# Biaxial strain in the (110) plane and the onset of strong absorption of CdGeP2 (I-42d)

At which biaxial strain in the (110) plane does the onset of strong absorption of CdGeP2 (I-42d) reach 2.02 eV, within 0.01 eV? This is answered by calculations with r2SCAN in VASP. The admissible settings are 0, +0.8, +1.6 and +2.4 %, and no values between them are computed.

We begin at +1.6 %, which yields 2.00 eV. The result falls short of the target, but from one run alone the direction of change is unknown. A second run at +2.4 % gives 1.94 eV.

The last step went the wrong way. The next run is therefore on the other side, at +0.8 %, and gives 2.06 eV. Results for the neighbouring settings +0.8 % and +1.6 % enclose the target of 2.02 eV, but no available setting lies within the tolerance. The best result is that of +1.6 %: 2.00 eV. A linear estimate places the target at about +1.33 %.

For reference, the runs described so far are listed below in chronological order.

```
strain (%)  onset of absorption above 10 per μm (eV)
1.6                                             2.00
2.4                                             1.94
0.8                                             2.06
```